This section determines the pressure at which Zn2CdSe2S (P3m1) attains a density of 5.19 g/cm³, within 0.01 g/cm³, using Stillinger-Weber calculations carried out in LAMMPS. Calculations are available at 0, 0.5, 1 and 1.5 GPa and at no other settings.

A first calculation is made at 0 GPa and returns 5.11 g/cm³.

It is known that pressure raises the density. Given a value that is too low, the search turns to 1 GPa, where the result is 5.18 g/cm³.

The run at 1 GPa gives 5.18 g/cm³, which meets the target. In all, two runs were needed.